# Target lattice parameter a for GaCuO2 (R-3m): search over pressure

Task: find the pressure at which the lattice parameter a of GaCuO2 (R-3m) reaches 2.9021 Å, within 0.0040 Å. Each run calculates the lattice parameter a with PBEsol in VASP 6.6.1. Only the settings 0, 2.5, 5 and 10 GPa are available for runs.

Run 1 at 0 GPa: 2.9738 Å.

So far the value is too high. Given that pressure usually shortens the lattice parameters, 5 GPa is run next and produces 2.9357 Å.

The last two runs give a linear estimate of about 9.4 GPa, so the next run is at 10 GPa, the nearest available setting. It gives 2.9016 Å.

That is close enough to 2.9021 Å, and no further runs are made.